One candidate at a time, the density of 11 crystals that contain silicon is calculated with r2SCAN in VASP 6.6.1 until one comes to 9.71 g/cm³ within 0.20 g/cm³. Each candidate's mean atomic mass is known in advance:

```json
[
  {"candidate": "Si5GeSn2C2", "structure": "Cm", "mean atomic mass (u)": 47},
  {"candidate": "ZnSiN2", "structure": "Ima2", "mean atomic mass (u)": 30},
  {"candidate": "TaSi2B", "structure": "P3m1", "mean atomic mass (u)": 62},
  {"candidate": "Ru2SiGe", "structure": "P-3m1", "mean atomic mass (u)": 76},
  {"candidate": "CaPd2Si2", "structure": "I4/mmm", "mean atomic mass (u)": 62},
  {"candidate": "TiWSi2", "structure": "Pmm2", "mean atomic mass (u)": 72},
  {"candidate": "CoNiPdSi6", "structure": "Imm2", "mean atomic mass (u)": 44},
  {"candidate": "SrSi", "structure": "Pnma", "mean atomic mass (u)": 58},
  {"candidate": "MgSiO3", "structure": "C2/c", "mean atomic mass (u)": 20},
  {"candidate": "Ni3IrSi3Ge", "structure": "Pm", "mean atomic mass (u)": 66},
  {"candidate": "TaSi3Ge3C", "structure": "P3m1", "mean atomic mass (u)": 62}
]
```

Earlier results suggest that, within crystals that contain silicon, the density is mostly higher where the mean atomic mass is higher. This informs the next choice. Starting with ZnSiN2, the calculated density is 4.26 g/cm³. The last result is too low, so a crystal with a higher mean atomic mass comes next: TiWSi2, at 72 u. It gives 8.21 g/cm³. Too low, so the search moves to a higher mean atomic mass and takes Ru2SiGe, with 76 u. The result is 9.65 g/cm³. The search ends with this crystal, which meets the target after three runs.